# Crystals that contain yttrium: search by minimum direct gap

The task is to find, among 10 crystals that contain yttrium, one with a minimum direct gap within 0.10 eV of 1.54 eV. Each candidate requires a separate BLYP calculation in Quantum ESPRESSO. Crystal structures were relaxed beforehand with PBE. The mean atomic mass of each candidate, known beforehand, is given in the table.

```
candidate         structure  mean atomic mass (u)
YAlO3                  R-3c                  32.8
LaYO3                  P3m1                  55.2
YInN2              I4_1/amd                  57.9
YGaN2              I4_1/amd                  46.7
YAlSi2O7               C2/m                  25.8
Y2ScInO6                 R3                  43.4
YScSi2O7               C2/m                  27.5
YAlN2              I4_1/amd                  36.0
YAlO3      cubic perovskite                  32.8
LuYGaN3                Imm2                  62.6
```

Rule from earlier results, limited to crystals that contain yttrium: a higher mean atomic mass mostly goes with a smaller minimum direct gap. This rule guides the choice.

YScSi2O7 is calculated first. Its minimum direct gap is 4.55 eV. Too high. Next: LaYO3, with a higher mean atomic mass (55.2 u). Result: 4.48 eV. The value is above the target, which calls for a higher mean atomic mass. LuYGaN3, at 62.6 u, gives 1.56 eV. With this result the crystal matches the target of 1.54 eV within the tolerance, and the search stops.